# Candidate crystals of space group C2/c for a prescribed maximum zone-centre phonon frequency without LO shift

We seek a crystal with a maximum zone-centre phonon frequency without LO shift of 129 cm⁻¹, within 20 cm⁻¹, among 11 crystals of space group C2/c. Each candidate is calculated in turn with PET-OMat-S, using UPET.

Previous calculations have determined the volume per atom of all candidates. The table gives these results.

```
candidate  volume per atom (Å³)
Pt4B3                    12.268
In2PtBi2                 26.497
V2S5                     18.141
YTaO4                    12.554
LaTaO4                   14.068
BiO2                     14.897
ZnNiSi2O6                11.251
NaLiGe2                  26.600
Pd3Ir                    14.998
ScTaO4                   11.348
Sr2MnO3                  16.487
```

Earlier results for crystals of space group C2/c show that the volume per atom and the maximum zone-centre phonon frequency without LO shift mostly move in opposite directions. This trend guides the choice of candidates. The calculation begins with V2S5 and yields 329 cm⁻¹. This result is too high. A crystal with a larger volume per atom is taken next. This is In2PtBi2, with a volume per atom of 26.497 Å³, and it gives 128 cm⁻¹. With this result the sought crystal is found. The search is complete.